We wish to know the biaxial strain in the (100) plane at which the density of states near the Fermi level of VPtTe4 (P2/m) comes to 0.539 states/eV per atom, give or take 0.010 states/eV per atom. Calculations with PBE+D3(BJ), carried out in GPAW, will settle the question. The settings at which a run can be made are -3, -1.5, 0, +1.5 and +3 %, and none besides.

A first calculation at 0 % yields 0.587 states/eV per atom. This is too high, and a single run cannot tell us which way to go, so a second run is made at -1.5 %. It gives 0.536 states/eV per atom. The value is now close enough to 0.539 states/eV per atom, and no further runs are needed. By interpolation between the runs made, the value would equal 0.539 states/eV per atom at roughly -1.41 %.